Selecting from crystals that contain rhenium a crystal of given formation energy

Among 14 crystals that contain rhenium, we seek one whose formation energy is -1.661 eV/atom within 0.100 eV/atom, calculating candidates one by one with PBEsol in the unnamed plane-wave code.

The table below lists the mean nearest-neighbour distance of each candidate, taken from calculations carried out previously.

\begin{tabular}{lrr}
\hline
candidate & structure & mean nearest-neighbour distance (Å) \\
\hline
Sc2ReO5 & P4/n & 1.98 \\
Ga2Re & P6\_3/mmc & 2.49 \\
ZrTiRe4 & P6\_3mc & 2.70 \\
ReGe2 & I4/mmm & 2.68 \\
TiRe2 & P6\_3/mmc & 2.66 \\
ReW3 & P4\_2/mmc & 2.57 \\
ReC2 & P6\_3/mmc & 2.11 \\
BaReF6 & R-3m & 2.06 \\
MnReGe2 & P2\_1 & 2.41 \\
Ba2LiReO6 & Fm-3m & 2.10 \\
RePbF6 & R-3m & 2.05 \\
Mn3In2Re3C2 & P4mm & 2.14 \\
Re2SiGe & P2\_1 & 2.42 \\
CaReF6 & R-3m & 2.03 \\
\hline
\end{tabular}

In earlier results for crystals that contain rhenium, the mean nearest-neighbour distances and formation energies have mostly risen together, a larger mean nearest-neighbour distance usually meaning a higher formation energy. The selection follows this pattern. We begin with ReC2, which gives 1.328 eV/atom. As the result exceeds the target, the next candidate should have a smaller mean nearest-neighbour distance. Sc2ReO5, with 1.98 Å, yields -2.712 eV/atom. On a linear estimate from the last two results, the target corresponds to a mean nearest-neighbour distance of roughly 2.01 Å. The closest remaining candidate is CaReF6, at 2.03 Å, which yields -2.638 eV/atom. To raise the result, a candidate with a larger mean nearest-neighbour distance is needed, and Ba2LiReO6 (2.10 Å) is calculated next, giving -2.462 eV/atom. With four runs completed, the search has to be left unresolved. Its guiding rule and the results to date would place the mean nearest-neighbour distance of the wanted crystal between 2.10 Å and 2.11 Å, a window that none of the candidates not yet tried occupies. The nearest approach was Ba2LiReO6's -2.462 eV/atom.